## Which of the crystals of three elements has the wanted formation energy

This page tracks a search among 13 crystals of three elements. The goal is a formation energy of 0.273 eV/atom, give or take 0.060 eV/atom. Candidates are calculated one by one with PBEsol in Quantum ESPRESSO 7.5.

The mean atomic mass is already known for every candidate. It is listed below.

```
candidate,structure,mean atomic mass (u)
Mg4TeS3,Cm,40.12
Ta2Nb2C3,R3m,83.39
GeTeO4,Cmmm,44.04
GaIn2N3,Immm,56.90
Sc4GaN5,R-3m,31.96
Ca2PbN2,I4/mmm,63.07
Zn5Te2S3,R3m,67.83
Co2AuSn,P-6m2,108.39
NiPtRu2,Cm,113.98
W3Mo5N8,P-3m1,71.46
Ni2PCl,P3m1,45.95
In2AsP,P-4m2,83.88
Hg3SbP,Pmm2,150.90
```

The choice is guided by earlier results for crystals of three elements. They show that a higher mean atomic mass mostly comes with a higher formation energy.

Candidate 1 is Mg4TeS3. It gives -1.234 eV/atom.

Since the value is too low, we look for a higher mean atomic mass. NiPtRu2 has 113.98 u. It gives 0.057 eV/atom.

Below target. The next choice is Hg3SbP, with a higher mean atomic mass of 150.90 u. Its result is 0.254 eV/atom.

The result is close enough to the target. So this crystal is the one we wanted.